At which biaxial strain in the (10-10) plane does the minimum direct gap of AlAs (wurtzite) come to 1.55 eV, within 0.02 eV? This is determined here with PBE calculations carried out in Quantum ESPRESSO. Only the settings -3, -2, -1 and 0 % are available for the runs.

As a starting point, a run at -2 % yields 1.49 eV.

This is too low, and a single run does not show which way the setting should move, so a second run is made at -1 %. It gives 1.59 eV.

The closest result is that of -1 %, with 1.59 eV. It belongs to one of the two neighbouring settings -2 % and -1 %, whose results enclose the target of 1.55 eV without either falling within the tolerance. A straight line between them reaches the target at about -1.4 %.